For YNiBi (half-Heusler), the lattice parameter a should come to 6.28 Å, within 0.01 Å, and the task is to find the pressure that does this. Calculations are made with LDA in GPAW. The setup allows runs at 0, 2, 4 and 8 GPa, with no settings in between or beyond these.

Starting at 0 GPa, the calculation gives 6.32 Å. The value so far is too high. Since pressure usually shortens the lattice parameters, the next run moves to 4 GPa, which gives 6.24 Å.

A linear estimate from the last two points puts the target near 2.0 GPa. I run at 2 GPa, the closest setting, and get 6.28 Å. With this result inside the tolerance, the search is complete after three runs.

For reference, here are all of these runs in the order they were carried out.

```
pressure (GPa)  a (Å)
0                6.32
4                6.24
2                6.28
```